**Setting the thickness of a film with (110) faces to match a wanted mean nearest-neighbour distance for SiS2 (I-42d)**

Goal of this workflow: a mean nearest-neighbour distance of 2.097 Å (within 0.003 Å) for SiS2 (I-42d), reached by adjusting the thickness of a film with (110) faces. Each run is an LDA calculation in the unnamed code. The settings available for a run are 5.7, 9.5, 13.3 and 17.1 Å, and nothing in between.

To begin, we calculate at 9.5 Å. The result is 2.074 Å. Too low so far. A second run at 13.3 Å will show which direction to take, and it gives 2.089 Å. We keep going the same way, now to 17.1 Å, since the last step did not reach the target. The result is 2.098 Å. This meets the target within the tolerance. The search took three runs in total.

For reference, here are all of the runs from this section in the order they were made.

| thickness (Å) | mean nearest-neighbour distance (Å) |
|---|---|
| 9.5 | 2.074 |
| 13.3 | 2.089 |
| 17.1 | 2.098 |